**Progress report: searching crystals of space group I4/mmm for a given formation energy**

Among 10 crystals of space group I4/mmm, I am looking for one with a formation energy of -2.6307 eV/atom, within 0.1000 eV/atom. I calculate the formation energy one candidate at a time with PBEsol in GPAW.

Earlier calculations already provide the mean nearest-neighbour distance of each candidate. I list these values here.

```
candidate,mean nearest-neighbour distance (Å)
Fe2CoPt,2.584
AgTeSe2,2.813
TiBe12,2.162
HfV2N3,2.016
ZrTa2,2.845
LuNi2GeB2,2.144
Sr2TiI2N2,2.522
TaAl2Pt,2.793
Na2MnF4,2.089
Ta2O5,1.909
```

Earlier results for crystals of space group I4/mmm show that those with a larger mean nearest-neighbour distance mostly have a higher formation energy, and I used this to guide my choice. The first candidate is TiBe12, with a formation energy of -0.1469 eV/atom. Since the result is too high, I moved to Ta2O5, whose mean nearest-neighbour distance is smaller at 1.909 Å. The result is -2.6904 eV/atom. This crystal meets the target of -2.6307 eV/atom, and I stopped the search here.